We want the effective hole mass of GeSn3O8 (C2/m) to come to 1.454 mₑ, give or take 0.010 mₑ, and we look for the biaxial strain in the (001) plane that does this. Each run is a PBEsol calculation in VASP 6.6.1. Our choice is restricted to 0, +1, +2 and +3 %, because these are the only settings at which a run can be done.

The starting run at 0 % comes out at 1.419 mₑ.
The first run used a setting at one end of the range, and its value came out too low. That leaves only settings on one side, so the next run uses +1 %, which gives 1.448 mₑ.
This matches the target of 1.454 mₑ within the tolerance, so the search stops after two runs.